Among 11 films with (11-20) faces, we looked for one with an electron affinity of 3.99 eV, allowing 0.05 eV, and evaluated the candidates one by one with r2SCAN+D3(BJ) in VASP. All structures were relaxed with PBEsol before these calculations.

For each candidate the band gap is already known from earlier calculations:

| candidate | crystal structure | film | band gap (eV) |
|---|---|---|---|
| Cd4AsPCl2(11-20) | – | 9 Å, As at the surface | 1.18 |
| GaInSb2(11-20) | P3m1 | 8.9 Å | 1.13 |
| In3As2N(11-20) | P3m1 | 8.1 Å | 0.75 |
| InSb(11-20) | wurtzite | 9.2 Å | 1.27 |
| MgSnN2(11-20) | R3m | 3.4 Å | 1.46 |
| Cd2PCl(11-20) | – | 9 Å, P at the surface | 1.23 |
| CdO(11-20) | wurtzite | 7.3 Å | 1.01 |
| Na2Li2TeSe(11-20) | R3m | 4.7 Å | 2.89 |
| ZnHg4Se5(11-20) | R3m | 4.3 Å | 1.59 |
| Cd2HgSeS2(11-20) | P3m1 | 8.4 Å | 1.58 |
| Zn2TeS(11-20) | P3m1 | 8.1 Å | 2.48 |

In earlier results for films with (11-20) faces, the electron affinity was mostly smaller where the band gap was larger. The search uses this as a guide. The first candidate is Zn2TeS(11-20), whose electron affinity comes out as 3.23 eV. Since the result is too low, we chose ZnHg4Se5(11-20), whose band gap is smaller at 1.59 eV, and obtained 4.02 eV. The search ends with ZnHg4Se5(11-20), whose value of 4.02 eV meets the target after two runs.